## Share of Cd replaced by Hg needed for a given lattice parameter c in CdS (wurtzite)

At what share of Cd replaced by Hg is the lattice parameter c of CdS (wurtzite) equal to 6.7179 Å, within 0.0030 Å? PET-OMAD-S calculations in UPET give the answer. The available settings are 0, 25, 50, 75 and 100 %, and no others can be run.

The search starts at 50 %, with a result of 6.7510 Å.
That is too high, and one run does not show which way to go. A second run at 0 % gives 6.7163 Å.
That result is close enough to 6.7179 Å. The search stops after two runs.